We have 10 crystals that contain arsenic. We want one whose effective electron mass is 0.32 mₑ, give or take 0.01 mₑ. Candidates are calculated one by one with TPSS in VASP. The calculations used structures already relaxed with a different method, PBE.

The table shows the minimum direct gap for every candidate, taken from earlier calculations.

\begin{tabular}{lr}
\hline
candidate & minimum direct gap (eV) \\
\hline
Al4As3P (P3m1) & 2.0 \\
AlGaInAs3 (Imm2) & 0.4 \\
Al5Sb3As2 (R3m) & 0.7 \\
Al2InAs2P (Imm2) & 1.5 \\
AlIn3As2P2 (R3m) & 0.5 \\
AlGa2InAs4 (Cm) & 0.4 \\
Li2TaAsO6 (R3) & 3.3 \\
Al2AsP (R3m) & 2.3 \\
Al2Ga3As4P (R3m) & 1.0 \\
AlGa3As2P2 (R3m) & 1.1 \\
\hline
\end{tabular}

Among crystals that contain arsenic, a larger minimum direct gap mostly goes with a larger effective electron mass. We use this to choose the next candidate.

We begin with Al2InAs2P. It gives 0.11 mₑ.

The value falls short. We choose Al2AsP next, since its minimum direct gap, 2.3 eV, is larger. It gives 0.32 mₑ.

That matches 0.32 mₑ. The search ends after two runs.